The target was a mean nearest-neighbour distance of 2.0749 Å for VHI (P6_3/mmc), with a tolerance of 0.0040 Å, and the setting to find was the pressure. All runs used PBE in VASP 6.6.1. I was limited to runs at 0, 2, 4 and 6 GPa, so no intermediate settings were tried.

I started at 0 GPa, which gave 2.1127 Å.

The result so far was too high, and pressure usually brings the atoms closer together. That pointed to 2 GPa as the next setting, which gave 2.0775 Å. Since that was close enough to 2.0749 Å, no further runs were needed.